For BaHf2PbO6 (P4/mmm), we look for the shear strain between [100] and [001] that gives a minimum direct gap of 3.642 eV within 0.010 eV. The minimum direct gap is calculated with PBEsol, using CP2K 2026.2. Before these calculations, the structures had been relaxed with r2SCAN, which is a different method. Runs can be done at 0, +1.8, +3.6 and +5.4 %, and at no other setting.

Run 1 is at 0 % and gives 3.674 eV. The result of the first run, made at the edge of the range of settings, was above the target. This leaves settings on one side only. Of these, +3.6 % is run next, with the result 3.556 eV. A linear estimate from the last two runs puts the target near +1.0 %. We use the closest available setting, +1.8 %. It gives 3.642 eV. This result is within the tolerance, and the search ends after three runs.